Goal: the biaxial strain in the (0001) plane where Li2TaNbO6 (R-3)'s volume per atom comes to 11.21 Å³, within 0.03 Å³. Calculations are done with PBE in VASP 6.6.1. Runs are possible only at 0, +1.2, +2.4 and +3.6 %.

We begin at 0 % and get 10.86 Å³.

The result is too low. Recall that stretching a crystal usually gives it more volume. We therefore try +2.4 % and get 11.20 Å³. The value lies within the tolerance, so we stop.